Screening crystals of space group R3m for a target minimum direct gap

Goal: among 9 crystals of space group R3m, find one with a minimum direct gap of 0.750 eV within 0.100 eV. Each candidate is calculated in turn with LDA using CP2K 2026.2. Each candidate's mean nearest-neighbour distance, known from earlier calculations, is shown in the table.

| candidate | mean nearest-neighbour distance (Å) |
|---|---|
| InS | 2.5042 |
| InTe | 2.7868 |
| Al4GaSb5 | 2.6358 |
| InSe | 2.6292 |
| MgAlGaO4 | 1.9189 |
| AlGa2BN4 | 1.7641 |
| MoS2 | 2.3857 |
| AsPTe2Se | 2.7306 |
| Al8P7N | 2.2565 |

Among crystals of space group R3m, earlier results show that a larger mean nearest-neighbour distance mostly goes with a smaller minimum direct gap, and the choice follows this.

The first candidate is MoS2, and its minimum direct gap comes out as 1.845 eV.

Above target, so the search moves to a larger mean nearest-neighbour distance: AsPTe2Se at 2.7306 Å gives 0.423 eV.

From the last two results, a straight line points to a mean nearest-neighbour distance near 2.6513 Å. Running Al4GaSb5, at 2.6358 Å, gives 0.729 eV.

The search ends here, after three runs: this crystal meets the target, 0.750 eV.